We look for the share of Ag replaced by Na at which AgCl (rock salt) has a volume per atom of 22.01 Å³, within 0.09 Å³. The runs use PBEsol in Quantum ESPRESSO. Runs can be carried out at 0, 25, 50 and 100 % and at no other setting.

A first calculation at 50 % returns 20.85 Å³. The value is too low, and the direction is not yet known. A second run at 100 % gives 22.06 Å³. The tolerance is met, so no further run is needed.